Our goal here is a lattice parameter b of 3.56 Å for AlGa3In2P6 (Cm), within 0.01 Å. We vary the pressure and calculate each setting with PET-OMAD-S in UPET 0.3.1. We can only run calculations at 0, 3, 6 and 9 GPa, so those are the settings we have to work with.

We begin with 6 GPa, which gives 3.51 Å. Right now we are too low. Here the physics helps: pressure usually shortens the lattice parameters. That points us to 3 GPa, which gives 3.55 Å. We are within the tolerance now, so we can stop. In total it takes two runs.